### Finding the biaxial strain in the (0001) plane that gives MgZnO2 (R-3m) the wanted band gap

Here we search for the biaxial strain in the (0001) plane at which the band gap of MgZnO2 (R-3m) equals 2.56 eV to within 0.02 eV, using PBEsol in VASP 6.6.1. The workflow supports runs at -2.4, -1.2, 0, +1.2 and +2.4 % and at no other settings.

To begin with, we calculate at -1.2 % and get 2.62 eV. That is too high, and one run does not tell us which way to go, so we try a second run at -2.4 %. It gives 2.69 eV. Following a straight line through the last two runs, the target falls at about -0.2 %. So the next run is at 0 %, the nearest available setting, giving 2.55 eV. With that, the result is within the tolerance and the search is done.